Finding the share of Rh replaced by Au that gives ScRh (CsCl type) a chosen density

For ScRh (CsCl type), the density should reach 8.794 g/cm³, give or take 0.200 g/cm³. The setting varied is the share of Rh replaced by Au, and each run uses PET-OMAD-S in UPET 0.3.1. Runs are available only at the following settings: 0, 33.3, 66.7 and 100 %.

The search starts at 100 %, which gives 10.650 g/cm³.

A first run at the edge of the range gave too high a value. There is nothing further out to try, so the search moves inward to 66.7 %, which yields 9.727 g/cm³.

From a straight line through the two latest results, the target should be reached at roughly 33 %. At 33.3 %, the nearest setting available, the result is 8.736 g/cm³.

That is within the tolerance of the target, so the search ends after three runs in total.